At which biaxial strain in the (0001) plane does the maximum zone-centre phonon frequency without LO shift of W2Se3S (P3m1) reach 414.91 cm⁻¹, within 0.50 cm⁻¹? We answer this with PBE+D3(BJ) calculations in VASP 6.6.1. We can only run the calculations at -0.75, 0, +0.75 and +1.5 %.

The first run, at 0 %, gives 412.02 cm⁻¹. Below target. With only one run the direction is unclear, so we test −0.75 %, which gives 415.06 cm⁻¹. That matches 414.91 cm⁻¹ within the tolerance, and the search is done. Exactly 414.91 cm⁻¹ would need about −0.713 %, by interpolation between runs.